Candidates among zinc-doped crystals for a required substitution energy

Which of 16 zinc-doped crystals has a substitution energy of 0.622 eV, within 0.040 eV? The substitution energy is calculated with PET-OMAD-S in UPET, one candidate at a time.

Values of the change in volume per atom are available for all candidates from earlier calculations. They are set out in the following table.

```
candidate     crystal structure                                                                defect  change in volume (%)
CuInS2                    P-4m2                                            Zn-doped, cell of 32 atoms                 -1.79
CrAl10W                    P312                                            Zn-doped, cell of 36 atoms                 -0.03
Ti4AlInC2                 P-6m2                                            Zn-doped, cell of 32 atoms                 -0.16
Li2AlGa2Ge                   Cm                                            Zn-doped, cell of 24 atoms                 -0.75
Al2Pt              antifluorite                                            Zn-doped, cell of 24 atoms                 -0.02
Tl2BiSbTe4                  P-1                                            Zn-doped, cell of 32 atoms                 -0.05
Ta3Al5                   P4/mmm                                            Zn-doped, cell of 32 atoms                 -0.31
MgHgPtSi                 P6_3mc                                            Zn-doped, cell of 32 atoms                 -1.25
Al2Cu                    I4/mcm                                            Zn-doped, cell of 24 atoms                 -0.31
Al4Ga4Sb5As3                 Cm                                            Zn-doped, cell of 32 atoms                 -0.27
CdSnS3                      R32                                            Zn-doped, cell of 40 atoms                 -1.17
AlGaIn2Sb4                 P3m1  Zn-doped, −2.4% biaxial strain in the (0001) plane, cell of 32 atoms                 -0.69
AlGaAg2Te4                  I-4                                            Zn-doped, cell of 32 atoms                 -0.38
MgAl2                  I4_1/amd   Zn-doped, +1.5% biaxial strain in the (001) plane, cell of 24 atoms                 -0.56
Mg5Ge                       R32                                            Zn-doped, cell of 24 atoms                 -1.69
Mg5Pb                     P-62m                                            Zn-doped, cell of 36 atoms                 -1.05
```

In earlier results for zinc-doped crystals, the change in volume per atom and the substitution energy mostly rise together: a larger change in volume per atom is accompanied by a higher substitution energy. The choice of candidates follows this trend. A first calculation is made for Zn-doped Al2Pt, giving 0.847 eV. The value exceeds the target. Next, Zn-doped AlGaAg2Te4 is chosen for its smaller change in volume per atom (-0.38 %), and 0.321 eV is obtained. A straight line through the last two results puts the target at a change in volume per atom of about -0.17 %. Of the remaining candidates, Zn-doped Ti4AlInC2 comes nearest (-0.16 %) and gives 0.599 eV. This crystal is accordingly taken as the one that was looked for, and no further crystals are examined.